Identifying a crystal with a specified shear modulus among crystals that contain tin

Among 10 crystals that contain tin, we searched for one with a shear modulus of 33 GPa to within 1 GPa. Each candidate was calculated in turn with PET-MAD-S 1.6 as implemented in UPET.

The table below lists the mean nearest-neighbour distance of each candidate, taken from earlier calculations.

| candidate | mean nearest-neighbour distance (Å) |
|---|---|
| Si5Sn (Amm2) | 2.39 |
| Ag3Au3Sn2 (Pmm2) | 2.90 |
| Si5Sn (I-4m2) | 2.41 |
| Hf3SnTeSe2S5 (Cm) | 2.60 |
| AlCuSn (Fmmm) | 2.67 |
| CdSnSeS (P4/mmm) | 2.86 |
| Si3Sn (Fmm2) | 2.42 |
| InAuPd2Sn2 (P-3m1) | 2.78 |
| SnPb3 (P-4m2) | 2.94 |
| Ge9Sn (R3m) | 2.48 |

Earlier results for crystals that contain tin show that those with a larger mean nearest-neighbour distance mostly have a lower shear modulus. This trend guides the choice of candidates. We started with AlCuSn, which gave 26 GPa. To raise the result, the next candidate needed a smaller mean nearest-neighbour distance. Ge9Sn, with 2.48 Å, gave 32 GPa. It is therefore the crystal that was looked for. The search required two runs.